Here we search 8 crystals that contain silicon for a mean nearest-neighbour distance of 2.6357 Å, allowing 0.0100 Å either way. Every calculation is an LDA run in CP2K, made for one candidate before moving on. The table lists the candidates together with their mean atomic masses, which are already known.

```
candidate	structure	mean atomic mass (u)
TiSi2	Fddd	34.7
SiGe5Sn4	Imm2	86.6
TiSiGe	C2/c	49.5
SiSn3	P-4m2	96.1
Al2Si2TeS	P2/m	45.0
Si7Sn	I-42m	39.4
SiSnSb2	R3m	97.6
TiSi2	Immm	34.7
```

Among crystals that contain silicon, a higher mean atomic mass has mostly gone with a larger mean nearest-neighbour distance in earlier results, and this guides which candidate to try.

For the first candidate, TiSi2 (Fddd), we obtain a mean nearest-neighbour distance of 2.5052 Å. Since the value is too low, we choose SiGe5Sn4, with a higher mean atomic mass of 86.6 u, and obtain 2.5251 Å. That is too low, so we turn to a crystal with a higher mean atomic mass: SiSnSb2, whose mean atomic mass is 97.6 u. It gives 2.6285 Å. That matches the target of 2.6357 Å, so this crystal is the one sought.